Calculations with CP2K at the LDA level are applied to 11 crystals of three elements, one at a time, to find a crystal whose band gap is 0.74 eV within 0.10 eV. All crystals were first relaxed at the PBE level, and these structures were then used throughout. The mean atomic mass of every candidate is already known and is listed in the following table.

| candidate | structure | mean atomic mass (u) |
|---|---|---|
| Ga2AsP | Cm | 61.34 |
| ZnSO4 | Pnma | 26.91 |
| MnCrTe2 | P-3m1 | 90.53 |
| ZrSiO4 | I-4m2 | 30.55 |
| Cr2SiP | P-6m2 | 40.76 |
| YAlO3 | cubic perovskite | 32.78 |
| CrInO3 | R3c | 42.96 |
| MgZnO2 | I4_1/amd | 30.42 |
| SiGeO4 | C2 | 27.45 |
| YAgSi | P-62m | 74.95 |
| Zr3Si5C8 | P3m1 | 31.89 |

Among crystals of three elements, earlier results indicate that a higher mean atomic mass mostly goes together with a smaller band gap, which served as a guide in selecting the next candidate.

1. YAgSi is taken as the first candidate and yields 0.00 eV.
2. Since the target is undershot, the next candidate is Ga2AsP, whose mean atomic mass is lower at 61.34 u, and it returns 0.56 eV.
3. Because the last value is too low, CrInO3 is chosen next for its lower mean atomic mass of 42.96 u, yielding 0.68 eV.

The crystal thus satisfies the requirement, and the search concluded after three runs.